The task is to find the biaxial strain in the (001) plane at which CdP2 (Pna2_1) has an in-plane stress of 2.2 GPa, within 0.2 GPa. The calculations are carried out with PBEsol in the unnamed code. The set of available settings is limited to -2.4, -1.2, +1.2 and +2.4 %.

The first calculation is made at +1.2 % and gives 1.2 GPa. Our value is too low. It is known that more stretching needs more tensile stress, so the search continues with +2.4 %. This gives 2.3 GPa.

The target of 2.2 GPa is met within the tolerance, and the search ends here. By interpolation between the runs, the setting for exactly 2.2 GPa is about +2.29 %.